At which strain along [100] under uniaxial stress does the minimum direct gap of MgSiO3 (Pnma) come to 5.99 eV? We accept results within 0.01 eV. The calculations use PBEsol in GPAW. Only the following settings are possible for the runs: -0.75, 0, +0.75 and +1.5 %.

We start at 0 %. The result is 5.92 eV.

The result is too low. One run is not enough to show the direction. So we also run at -0.75 %, which gives 5.99 eV. This is within the tolerance, and the search is finished.